# Adjusting strain along [010] under uniaxial stress to reach a chosen mean nearest-neighbour distance in In4SbAs2P (Amm2)

Goal: a mean nearest-neighbour distance of 2.6554 Å (tolerance 0.0006 Å) for In4SbAs2P (Amm2), by adjusting the strain along [010] under uniaxial stress. Method: MACE-MPA-0 in MACE 0.3.16. Calculations can be carried out at -1.6, -0.8, 0, +0.8 and +1.6 % and at no other setting.

The first run, at -0.8 %, gave 2.6490 Å. The last value was too low. Because stretching a crystal usually moves its atoms apart, I chose +0.8 % for the next run, and it gave 2.6552 Å. The result lies within the tolerance of the target, so no further runs are needed.